**Finding the strain along [11-20] under uniaxial stress that gives NbN (WC type) a chosen volume per atom**

At what strain along [11-20] under uniaxial stress does the volume per atom of NbN (WC type) reach 10.700 Å³, to within 0.010 Å³? We answer this with calculations using PBEsol in VASP. Only the settings -2, -1, 0, +1 and +2 % are open to calculation, and no values in between can be tried.

The search opens with a run at −2 %, which gives 10.523 Å³.

So far the value is too low. Physics gives a clear hint here: stretching a crystal usually gives it more volume. Following that hint, we move to −1 % and obtain 10.583 Å³.

A straight line through the last two runs reaches the target at about +0.9 %. The nearest setting available is +1 %, which gives 10.701 Å³.

This result lies within the tolerance, which completes the search.